### Screening of sheets that contain selenium for a specified minimum direct gap

Which of the 10 sheets that contain selenium has a minimum direct gap of 1.92 eV, within 0.06 eV? To answer this, candidates were calculated one after another with LDA in CP2K. Values of mean nearest-neighbour distance for each candidate, taken from earlier calculations, are listed below.

| candidate | form | mean nearest-neighbour distance (Å) |
|---|---|---|
| In2SeS | parallel, S over a hollow | 2.56 |
| Mo3Se2S4 | 2 layers | 2.41 |
| InSe | turned 180°, Se over In | 2.63 |
| SnSe2 | 5 layers | 2.70 |
| Ga2SeS | turned 180°, Se over S | 2.38 |
| Ti2SeS3 | single layer | 2.38 |
| InBiSe3 | single layer | 2.74 |
| Ga4Se3S | 2 layers | 2.39 |
| CdMoSeO6 | single layer | 1.81 |
| GaSbTeSe2 | single layer | 2.74 |

For sheets that contain selenium, previous calculations indicate that those with a larger mean nearest-neighbour distance mostly have a smaller minimum direct gap, and the next candidate was chosen on this basis.

1. For the first candidate, Mo3Se2S4, the calculation gave 1.46 eV.
2. With the result below the target, the search moved to Ga2SeS, whose mean nearest-neighbour distance is smaller at 2.38 Å, and obtained 1.89 eV.

This crystal thus satisfies the target of 1.92 eV and concludes the search.